Goal: among 13 crystals that contain ruthenium, find one with a density of states near the Fermi level of 0.75 states/eV per atom within 0.03 states/eV per atom. The density of states near the Fermi level is computed with HISS in the unnamed plane-wave code for one candidate after another. The geometries come from an earlier relaxation with r2SCAN.

The table below gives the known mean atomic mass of each candidate.

\begin{tabular}{lr}
\hline
candidate & mean atomic mass (u) \\
\hline
IrRuWMo (Pmmm) & 143 \\
AlGaRu2 (Heusler) & 75 \\
NiRu2 (P-62m) & 87 \\
PtRu (WC type) & 148 \\
CoRu2 (P-62m) & 87 \\
Ta2VRu2N5 (P-6m2) & 69 \\
ScRuGe (P-62m) & 73 \\
IrRu (WC type) & 147 \\
RhRu (WC type) & 102 \\
BaRu2As2 (I4/mmm) & 98 \\
Sc3AuRu2 (P4/mmm) & 89 \\
PtRu2 (P-62m) & 132 \\
Al3Ru4Mo (I4/mmm) & 73 \\
\hline
\end{tabular}

My choice follows a trend from earlier results for crystals that contain ruthenium: a higher mean atomic mass mostly means a higher density of states near the Fermi level.

1. The first candidate is BaRu2As2, with a density of states near the Fermi level of 0.24 states/eV per atom.
2. The value lies below the target, which points to a higher mean atomic mass. The next candidate is PtRu, with 148 u, and it yields 1.02 states/eV per atom.
3. From the last two runs, a straight line reaches the target at a mean atomic mass of about 131 u. I took PtRu2 (132 u), the nearest one left, and got 0.94 states/eV per atom.
4. The value lies above the target, which points to a lower mean atomic mass. The next candidate is RhRu, with 102 u, and it yields 0.76 states/eV per atom.

This is the crystal I was looking for, so the search ends here.